**The strain normal to the plane of GeSn2C (P-4m2) as a function of biaxial strain in the (001) plane: work so far**

The question for GeSn2C (P-4m2) is at which biaxial strain in the (001) plane its strain normal to the plane reaches 1.74 %, within 0.20 %. We answer it with r2SCAN calculations in VASP 6.6.1. The setup allows runs at -2, -1, +1 and +2 % only, and nothing in between.

Our first calculation was done at +1 %. It gives -0.81 %. Our current value was too low. Physics helps here: a crystal that is stretched in a plane usually gets thinner across it. That fixes the side of the next setting, -1 %, and the run there gave 0.86 %. A straight line through the last two runs reaches the target at about -2.1 %. The nearest setting available is -2 %, and it gives 1.76 %. That result falls inside the tolerance, and the search ends after three runs.